This search looks for the pressure that brings the lattice parameter b of TiPtSe4 (P2/m) to 3.573 Å. A deviation of up to 0.003 Å is accepted. All runs use r2SCAN+D3(BJ) in VASP. Only the settings 0, 2, 4 and 8 GPa were available for the runs.

At 2 GPa, the calculation yields 3.626 Å.

The result so far is too high. It is known that pressure usually shortens the lattice parameters. The next run therefore uses 8 GPa. It gives 3.575 Å. The result falls within the tolerance. In total, the search took two runs.